Screening crystals of space group P-6m2 for a target Debye temperature

Here is how I searched 11 crystals of space group P-6m2 for a Debye temperature of 265.47 K, within 20.00 K. The runs used PET-OMat-S in UPET, one candidate at a time.

From earlier calculations, the candidates have the following mean nearest-neighbour distances.

| candidate | mean nearest-neighbour distance (Å) |
|---|---|
| DyFePd4 | 2.7100 |
| Mg4As2Te | 2.6047 |
| TiCo6Si2Ge4 | 2.4112 |
| LaScO3 | 2.2323 |
| Nb4BP2N | 2.3390 |
| Ti6CrSiC4 | 2.2145 |
| Cu2SnBi | 2.6430 |
| Mg2TeSe | 2.8566 |
| Li6SeC | 2.1845 |
| Ta2W3N5 | 2.2056 |
| Ta2NbCN2 | 2.2456 |

I chose by mean nearest-neighbour distance. In earlier results for crystals of space group P-6m2, crystals with a larger mean nearest-neighbour distance mostly have a lower Debye temperature.

The first candidate was Ta2NbCN2. Its Debye temperature came out at 589.51 K. Too high. Next was DyFePd4, with a larger mean nearest-neighbour distance of 2.7100 Å. The result was 261.96 K. That matches 265.47 K within the tolerance. This is the one. It took two runs.